Using Quantum ESPRESSO 7.5 with PBEsol, I went through 11 crystals of space group P-6m2 one at a time to find one with a density of 8.01 g/cm³, within 0.40 g/cm³. Each candidate's mean atomic mass is already available. The list:

| candidate | mean atomic mass (u) |
|---|---|
| Ti4AlSnC2 | 45 |
| Zr4AlPb | 100 |
| PtIr | 194 |
| MnFe3 | 56 |
| Ga2CuSnN4 | 47 |
| Ta2Mo3C5 | 71 |
| FeNiPt2 | 126 |
| VW3N4 | 82 |
| ScAl2Sb3 | 77 |
| CuScO2 | 35 |
| Mg2MoP2F | 38 |

Guide for the choice: in earlier results for crystals of space group P-6m2, those with a higher mean atomic mass mostly also have a higher density.

First candidate: PtIr. Its density comes out at 22.03 g/cm³. Too high. Going to a lower mean atomic mass, I picked ScAl2Sb3 (77 u), which gives 5.45 g/cm³. The last two results, joined by a straight line, point to a mean atomic mass of about 95 u. Among the candidates left, Zr4AlPb is nearest, with 100 u, and gives 7.86 g/cm³. That is the one. Finished after three runs.